## PtS (P4_2/mmc): biaxial strain in the (100) plane required for a target band gap

At what biaxial strain in the (100) plane does the band gap of PtS (P4_2/mmc) come to 0.30 eV, within 0.01 eV? This is settled by calculations with PBEsol in VASP. Calculations are available only at 0, +0.5, +1 and +1.5 %.

Starting at 0 %, the result is 0.46 eV.

The value from the first run, made at an extreme setting, exceeds the target. With the search thus confined to one side, +1 % follows and gives 0.30 eV.

This lies within the tolerance, and the search ends after two runs.